For SiC (P3m1), the aim is a volume per atom of 10.321 Å³ within 0.010 Å³. The strain along [1-100] under uniaxial stress is varied, and each setting is calculated with PET-OMAD-S in UPET 0.3.1. Only the settings -2, -1, 0, +1 and +2 % were available for the runs.

The initial setting is 0 %, and it gives 10.349 Å³.

Because stretching a crystal usually gives it more volume, a result that is too high tells us which side of the range to try next. We therefore choose −1 % and obtain 10.280 Å³. The search ends without a setting inside the tolerance. The target of 10.321 Å³ falls between the results for −1 % and 0 %, which are adjacent among the available settings, yet both miss it. 0 % comes closest, with 10.349 Å³. Interpolating linearly between the two gives an estimate of about −0.4 %.